## Finding the biaxial strain in the (001) plane at which GeSnO4 (Pmn2_1) reaches a target density

We look for the biaxial strain in the (001) plane at which GeSnO4 (Pmn2_1) has a density of 6.42 g/cm³. A difference of 0.01 g/cm³ is allowed. The runs use PBE in VASP. The choice is limited to -2.4, -1.6, -0.8 and 0 %. A run at a setting in between is not possible.

We begin with 0 % and obtain 6.33 g/cm³.

So far the result is too low. Because stretching a crystal usually lowers its density, the next setting is −1.6 %. It gives 6.42 g/cm³.

The value matches 6.42 g/cm³ within the tolerance, and no further run is needed.